**Search over the share of Al replaced by Ga for a target density in AlP (zinc blende)**

Objective: the share of Al replaced by Ga at which AlP (zinc blende) has a density of 3.709 g/cm³, to within 0.090 g/cm³. Method: r2SCAN as implemented in the unnamed code. Calculations are available only at the following settings: 0, 25, 50, 75 and 100 %.

Starting at 25 %, the calculation returns 2.781 g/cm³.

This is below the target. A second run at 50 % establishes the direction and gives 3.226 g/cm³.

A linear fit to the two most recent results places the target near 77 %. At 75 %, the nearest setting available, the result is 3.675 g/cm³.

This lies within the tolerance, and the search ends.